A value of the strain along [110] under uniaxial stress is sought for which LiLaAg2 (P4/mmm) has a volume per atom of 22.361 Å³, within 0.004 Å³. The volume per atom is calculated with PBEsol using GPAW 26.7.0. Runs are limited to the following settings: -1.6, -0.8, 0, +0.8 and +1.6 %.

At -0.8 %, a value of 22.303 Å³ is obtained.
The current value being too low, the next setting is taken on the side indicated by the fact that stretching a crystal usually gives it more volume. At +0.8 %, 22.345 Å³ is found.
The last two runs, joined by a straight line, put the target at roughly +1.41 %. The run is made at +1.6 %, the nearest available setting, and gives 22.363 Å³.
With this result inside the tolerance, the search is complete after three runs.